**Reaching a target maximum gap near the Fermi level in In2O3 (R-3c) by varying the share of In replaced by Li**

We want the share of In replaced by Li at which In2O3 (R-3c) has a maximum gap near the Fermi level of 2.007 eV. A deviation of up to 0.050 eV is acceptable. The calculations use vdW-DF-cx in SIESTA. Structure relaxation was done separately, with r2SCAN. Only the settings 0, 3.57, 6.25 and 25 % are open to us.

First run: at 0 %, the result is 1.099 eV. The first run used an extreme setting. Its value is too low. Only settings on one side remain. The next run uses 6.25 %. It gives 1.294 eV.

By a linear estimate, the target lies at about 29.1 %. The nearest setting available is 25 %, which yields 2.010 eV. The result is close enough to 2.007 eV. The search is complete after three runs.

The table lists every run described above, in the order in which it was made.

```
share replaced (%)  max. gap near the Fermi level (eV)
0                                                1.099
6.25                                             1.294
25                                               2.010
```